Ni3Sn4 (C2/m): the biaxial strain in the (001) plane required for a given density

The biaxial strain in the (001) plane at which the density of Ni3Sn4 (C2/m) reaches 8.38 g/cm³, within 0.01 g/cm³, was determined by calculations with SevenNet-0 in SevenNet 0.13.0. Only 0, +0.5, +1 and +1.5 % are available as settings for these runs.

First, a run at 0 % was made, giving 8.44 g/cm³. So far the value is too high. The next setting, +0.5 %, was picked on the side indicated by the fact that stretching a crystal usually lowers its density, and it gave 8.40 g/cm³. This moved toward the target but not far enough, and the next run was made further on, at +1 %. It gave 8.37 g/cm³. The tolerance is met by this value, so the search was concluded. Exactly 8.38 g/cm³ would be obtained at about +0.833 %, as estimated by interpolation between the runs.